**PbS (rock salt): thickness of a film with (110) faces for a specified ionisation energy**

Task: find the thickness of a film with (110) faces at which the ionisation energy of PbS (rock salt) reaches 4.63 eV, within 0.01 eV. Calculations with PBEsol in Quantum ESPRESSO answer this. Calculations can be set up at 4.2, 8.3, 12.5 and 16.7 Å and at no other settings.

Starting at 16.7 Å gives 4.55 eV.

The opening run at the end of the available range fell short of the target. With one side excluded, 8.3 Å is tried next. It gives 4.63 eV. With this result inside the tolerance, the search ends. It took two runs.